Our task is to find the pressure for which the density of ZrTi2SnO8 (Pmm2) comes to 5.66 g/cm³, allowing a deviation of 0.01 g/cm³. The calculations are done with PW91 in SIESTA 5.4.2. Runs were not possible at arbitrary settings. We could use 0, 3, 6 and 9 GPa and no others.

A first run at 0 GPa returns 5.45 g/cm³.
The result so far is too low. Since pressure raises the density, the next setting should lie on the side that corrects this, so we ran 6 GPa, which gave 5.66 g/cm³.
That is what we were looking for. The run at 6 GPa gives 5.66 g/cm³, and the search is finished after two runs.